Tuning the density of NaInO2 (R-3m) by strain along [0001] under uniaxial stress

To establish the strain along [0001] under uniaxial stress at which the density of NaInO2 (R-3m) equaled 5.77 g/cm³ to within 0.01 g/cm³, a series of PBEsol calculations was run in Quantum ESPRESSO 7.5. Only the settings -2.25, -1.5, -0.75 and 0 % were available for the calculations.

At 0 %, the initial run resulted in 5.68 g/cm³. The result was too low, so the next setting was taken on the side indicated by the relation that stretching a crystal usually lowers its density. -0.75 % was then calculated, giving 5.71 g/cm³. A straight line through the last two runs reached the target at about -2.25 %. The nearest available setting, -2.25 %, gave 5.77 g/cm³. This value fell within the tolerance, so the search was concluded after three runs.